Finding a crystal with a set volume per atom among crystals of space group Im-3m

Question: which of 11 crystals of space group Im-3m reaches a volume per atom of 15.4 Å³, within 0.1 Å³? I compute candidates one by one using HSE06 in the unnamed plane-wave code.

The table shows the mean atomic mass, which is known for all candidates.

```
candidate    mean atomic mass (u)
LaLu3Al4O12                    48
Al3Ni4Ge                       49
MnNi4Ge3                       63
Hf3VCo4                       103
InNi4Ge3                       71
Al4Ni3Ag                       49
La3LuAl4O12                    45
HfV3Co4                        71
AlNi4Ge3                       60
GaNi4Ge3                       65
TiNi4Ge3                       63
```

Earlier results for crystals of space group Im-3m show that those with a higher mean atomic mass mostly have a larger volume per atom. I use this to guide the choice.

Starting with HfV3Co4, I obtain 13.4 Å³. That is too low, so I turn to a crystal with a higher mean atomic mass: Hf3VCo4, at 103 u. It gives 15.5 Å³. Hf3VCo4 gives 15.5 Å³, close enough to 15.4 Å³. That took two runs in all.